At which strain along [0001] under uniaxial stress does Co3NiSi4 (R3) have a volume per atom of 10.650 Å³, within 0.008 Å³? This is determined with PET-MAD-S 1.6 calculations in UPET. Runs are possible only at -1.2, 0, +1.2 and +2.4 %.

At 0 %, the result is 10.586 Å³. Stretching a crystal usually gives it more volume. As the value is too low, +1.2 % is the next setting to try. It gives 10.644 Å³. The result lies within the tolerance, and no further runs are needed.